At which pressure does the mean nearest-neighbour distance of Al4SbAsP2 (Pmm2) reach 2.4193 Å, within 0.0030 Å? This is answered here by calculations with PBE in VASP. For reference, the available settings are 0, 1.5, 3 and 6 GPa, and no others.

The first run, at 0 GPa, gives 2.4533 Å.

The current value is too high. From physics, pressure usually brings the atoms closer together, so the search steps to 3 GPa. This gives 2.4206 Å.

That is close enough to the target of 2.4193 Å, and the search stops here.